# Which of the crystals of space group P-3m1 comes closest to a target volume per atom?

Calculations with SevenNet-l3i5 in SevenNet, one candidate at a time, are used to find which of 16 crystals of space group P-3m1 has a volume per atom of 13.5 Å³, within 0.6 Å³.

The mean atomic mass is already known for every candidate, as listed below.

\begin{tabular}{lr}
\hline
candidate & mean atomic mass (u) \\
\hline
CrCoTe2 & 91.5 \\
ZrVPb2S6 & 74.9 \\
Ba2ZrVS6 & 60.9 \\
MgAl2 & 26.1 \\
Co2Rh & 73.6 \\
SrSn2Sb2 & 113.7 \\
MgCu2SiO4 & 30.4 \\
Hf3Ta3Al6C10 & 61.8 \\
Ge2SnTeSe2 & 91.6 \\
Al3NiRu2 & 57.0 \\
Gd2O3 & 72.5 \\
Co3Ni2Cu & 59.6 \\
HfV2C3 & 52.7 \\
Ba3SrTa2O9 & 67.0 \\
Cs4PtRhF12 & 58.8 \\
HfAl4C4 & 37.2 \\
\hline
\end{tabular}

Among crystals of space group P-3m1, a higher mean atomic mass mostly goes with a larger volume per atom, according to earlier results. This helps us choose the next candidate.

The first candidate is Ba3SrTa2O9, and its volume per atom comes out as 16.1 Å³.

Too high. We therefore choose Cs4PtRhF12, whose mean atomic mass is lower (58.8 u), and find 20.1 Å³.

Here the guide fails, since Cs4PtRhF12 moved away from the target. The mean atomic mass is only part of the story, so we keep searching. We are above the target, so we move to HfAl4C4, with a lower mean atomic mass of 37.2 u. Its result is 11.8 Å³.

The value falls short, which points to a crystal with a higher mean atomic mass. For HfV2C3 (mean atomic mass 52.7 u) the calculation yields 10.1 Å³.

Contrary to the rule of thumb, HfV2C3 takes us further from the target. Other factors besides the mean atomic mass must play a role, and we carry on. We are below the target, so we move to Al3NiRu2, with a higher mean atomic mass of 57.0 u. Its result is 13.1 Å³.

We have found the crystal we were looking for, which ends the search.